## Finding the strain along [0001] under uniaxial stress at which VMo2Si2N5 (R3m) reaches the wanted density

At which strain along [0001] under uniaxial stress does the density of VMo2Si2N5 (R3m) come to 7.04 g/cm³, within 0.01 g/cm³? We answer this with PET-OMAD-S calculations in UPET 0.3.1. Calculations can be run at -1.5, -0.75, 0, +0.75 and +1.5 % and at no other settings.

The first run, at 0 %, gives 7.01 g/cm³. It is known that stretching a crystal usually lowers its density. With the value too low, the next setting is -1.5 %, and it gives 7.07 g/cm³. A straight line through the last two results meets the target at about -0.75 %, so we run at the nearest available setting, -0.75 %, and get 7.04 g/cm³. This is close enough to the target, and the search ends after three runs.